### Screening crystals that contain lanthanum for a target formation energy

Which of 13 crystals that contain lanthanum has a formation energy of -0.92 eV/atom, within 0.10 eV/atom? Runs with PBE in SIESTA 5.4.2 test one candidate at a time. The candidates and their mean nearest-neighbour distance, as known from earlier calculations, are as follows.

```
candidate,structure,mean nearest-neighbour distance (Å)
LaYSc2O6,P4/mmm,2.1809
LaAlAsP,Pmm2,2.6424
LaIn3,Cu3Au type,3.3969
LaH2F,P4/mmm,2.3157
CsLaIrO4,I4mm,2.1961
La2O3,P-3m1,2.4528
LaTiSO2,P4/mmm,2.2485
La2LuYO6,Pm,2.3064
LaLuO3,P3m1,2.3007
LaPd2As2,I4/mmm,2.7248
LaScAl2O6,R3,1.9816
La2ZnNiSe6,R-3,2.6132
LaMg2,Immm,3.2459
```

Among crystals that contain lanthanum, a larger mean nearest-neighbour distance mostly goes with a higher formation energy, according to earlier results. We use this to choose the next candidate.

The first candidate, LaTiSO2, gives -2.61 eV/atom. This is too low. The next choice is LaPd2As2, whose mean nearest-neighbour distance is larger, at 2.7248 Å. It gives -0.89 eV/atom. It matches -0.92 eV/atom within the tolerance. The search ends with this crystal.